Matching a target mean nearest-neighbour distance within a set of crystals that contain strontium

Which of 8 crystals that contain strontium has a mean nearest-neighbour distance of 2.757 Å, within 0.030 Å? To find out, we calculate the mean nearest-neighbour distance for one candidate after another with PBEsol in Quantum ESPRESSO.

The following table lists the mean atomic mass of all candidates, which is already available.

| candidate | structure | mean atomic mass (u) |
|---|---|---|
| Sr2MnCoO6 | P4/mmm | 38.5 |
| SrAuSi3 | I4mm | 73.8 |
| Sr2SO | P4/mmm | 55.8 |
| BaSrSi4 | C222_1 | 56.2 |
| SrIn4 | I4/mmm | 109.4 |
| Sr2RuSnO6 | P4/mmm | 49.1 |
| SrPd2P2 | I4/mmm | 72.5 |
| Sr2NiWO6 | I4/m | 51.4 |

To pick candidates, we rely on what earlier results for crystals that contain strontium show: those with a higher mean atomic mass mostly also have a larger mean nearest-neighbour distance.

The first candidate is SrPd2P2, and its mean nearest-neighbour distance comes out as 2.521 Å.

Because the result is too low, we choose SrIn4 next, whose mean atomic mass of 109.4 u is higher. Its value is 3.012 Å.

The target lies below this value. The next crystal should have a lower mean atomic mass, and SrAuSi3, at 73.8 u, is chosen. Its result is 2.648 Å.

The search is closed without a match. In the course of three runs, the computed results and the search rule together indicated that the crystal we want should have a mean atomic mass between 73.8 u and 109.4 u, yet none of the candidates still left to try has a mean atomic mass in that span. The closest we came was with SrAuSi3, at 2.648 Å.